Searching crystals that contain yttrium for a given formation energy

Our target is a formation energy of -0.61 eV/atom, within 0.10 eV/atom, among 8 crystals that contain yttrium. The formation energy is calculated one crystal at a time with PBEsol in SIESTA 5.4.2. The table lists the volume per atom of each candidate, as known from earlier calculations.

| candidate | structure | volume per atom (Å³) |
|---|---|---|
| YPS4 | I-4 | 21.937 |
| LaYSi2O7 | C2 | 13.585 |
| YScAl2O6 | Imm2 | 9.826 |
| YTaO4 | C2/c | 12.089 |
| Sr2Y2P2C | P-6m2 | 26.375 |
| Y2ScGaN4 | P2/m | 12.464 |
| YNiPb3 | Cmmm | 25.417 |
| YSc3InN5 | Cm | 12.160 |

We can use a trend from earlier results. For crystals that contain yttrium, the formation energy is mostly higher where the volume per atom is larger. The first candidate, Y2ScGaN4, comes out at -1.62 eV/atom. That is too low, so next we take a crystal with a larger volume per atom: LaYSi2O7, whose volume per atom is 13.585 Å³. It gives -3.27 eV/atom. For LaYSi2O7, the value went the wrong way despite the rule of thumb. Clearly the volume per atom does not decide everything, and the search continues. Since the result is below the target, we pick Sr2Y2P2C, with a larger volume per atom of 26.375 Å³. Result: -0.59 eV/atom. So this is the crystal we wanted, and the search ends here.